This search covers 10 films that contain boron and looks for an electron affinity of 2.7 eV within 0.1 eV, using HSE06 as implemented in VASP for one candidate after another. Keep in mind that the geometries were taken from a PBE relaxation done beforehand. Earlier calculations give the band gap for each candidate, as listed below.

| candidate | crystal structure | film | band gap (eV) |
|---|---|---|---|
| AlB3N4(11-20) | P3m1 | 6.8 Å | 3.412 |
| AlBSbAs(11-20) | R3m | 3.9 Å | 1.960 |
| BAs(110) | zinc blende | 10.2 Å | 1.190 |
| BN(10-10) | wurtzite | 8.9 Å | 5.140 |
| Al5B5Sb2As8(11-20) | – | 9 Å, Sb at the surface | 1.027 |
| AlBAs2(11-20) | – | 9 Å, As at the surface | 1.067 |
| In2B2SbP3(11-20) | – | 7 Å, Sb at the surface | 0.966 |
| AlGa2B2P5(11-20) | R3m | 7.2 Å | 1.662 |
| AlBN2(010) | – | 10 Å, Al at the surface | 3.221 |
| Ga2BAs3(100) | Imm2 | 7.6 Å | 1.272 |

A useful guide for films that contain boron: in earlier results, a larger band gap mostly came with a smaller electron affinity. We choose candidates with this in mind.

1. For BAs(110), the first candidate, the electron affinity is 4.4 eV.
2. The result is above the target. We move to a larger band gap and pick AlB3N4(11-20) (3.412 eV), which gives 2.7 eV.

That is close enough to 2.7 eV, and this crystal is the one we were after.